Suppose we need HfSe2 (CdI2 type) with a lattice parameter a of 3.7179 Å, within 0.0010 Å. Which share of Hf replaced by Zr achieves this? Calculations with PBE+D3(BJ) in VASP will tell. Calculations are available only at the following settings: 0, 25, 50, 75 and 100 %.

To start, we try 75 %, which gives 3.7343 Å. So far the value is above the target. A second point at 50 % gives 3.7283 Å. A straight line through the last two runs reaches the target at about 7 %. The nearest available setting is 0 %, which gives 3.7154 Å. Now the target is bracketed by 0 % and 50 %. A run at 25 % yields 3.7218 Å. The settings 0 % and 25 % are neighbours, and the target of 3.7179 Å lies between their results, yet neither result is close enough. The nearer one is 0 %, with 3.7154 Å. A straight line between the two results reaches the target at about 10 %.